At which strain along [100] under uniaxial stress does HfNbSi2O8 (P2) have a density of 5.99 g/cm³, to within 0.01 g/cm³? We address this with PET-OMAD-S calculations in UPET 0.3.1. Only the settings -3.6, -2.4, -1.2 and 0 % were available for the runs.

At 0 %, the calculation yields 5.88 g/cm³.

The result so far is too low. It is known that stretching a crystal usually lowers its density. The next run therefore uses -2.4 %. It gives 5.95 g/cm³.

A linear estimate from the last two points puts the target near -3.8 %. We run at -3.6 %, the closest setting available. The result is 5.99 g/cm³.

The result is within the tolerance. No further runs are needed.